The aim is to find, among 12 crystals that contain hafnium, one with an effective electron mass of 0.94 mₑ, within 0.02 mₑ. We calculate the effective electron mass for one candidate at a time with PBEsol in SIESTA. For the structures, we relied on a prior relaxation with PBE.

Earlier calculations have already provided the minimum direct gap for all candidates. They are:

```
candidate   structure  minimum direct gap (eV)
HfSiC2         P6_3mc                     1.00
LiLaHfTiO6      F-43m                     2.28
HfSi2O6          C222                     5.21
SrCaHf2O6       I-42m                     4.08
NaHf2BiO6        P4mm                     2.64
Hf3SnO8         I-42m                     3.59
Hf3SnO8          Pmm2                     2.52
Zr3HfO8          Amm2                     4.13
Zr3HfSe8        I-42m                     0.68
SrCaHf2O6        Pmm2                     3.93
Sr2HfSnO6        I4/m                     3.75
Zr6HfGeO16         C2                     4.09
```

Since earlier results for crystals that contain hafnium show a larger minimum direct gap mostly going with a larger effective electron mass, the search follows that pattern when choosing candidates. The search begins with HfSiC2, at 0.51 mₑ. That is too low, so next comes a crystal with a larger minimum direct gap: NaHf2BiO6, at 2.64 eV. It gives 0.94 mₑ. This crystal is the one we were after, and the search ends.